Using the unnamed code with r2SCAN, we calculate the shear modulus of one candidate at a time until one of the 10 crystals that contain magnesium comes within 2 GPa of 17 GPa.

From earlier calculations we already know the formation energy of every candidate. These values are collected in the following table.

```
candidate              formation energy (eV/atom)
Mg2ZnCdO4 (P4/mmm)                         -2.061
Mg5ZnSe6 (P4/mmm)                          -1.299
MgIn4CdO8 (F-43m)                          -1.906
NaMgF3 (Cmcm)                              -3.484
Li4Mg3Bi (Im-3m)                           -0.206
KMgBi (P4/nmm)                             -0.626
MgGa2Te3Se (P1)                            -0.675
MgCd2Se2S (I-4m2)                          -1.015
MgSiSbAs (I2_12_12_1)                      -0.245
MgZn2Se3 (P3m1)                            -1.039
```

Among crystals that contain magnesium, a higher formation energy has mostly gone with a lower shear modulus in earlier results. This tells us where to look first.

We begin with MgZn2Se3, which gives 24 GPa. That is too high, so we turn to a crystal with a higher formation energy: MgGa2Te3Se, with -0.675 eV/atom. It gives 18 GPa. This crystal meets the target of 17 GPa within the tolerance, so it is the one we were looking for. The search took two runs.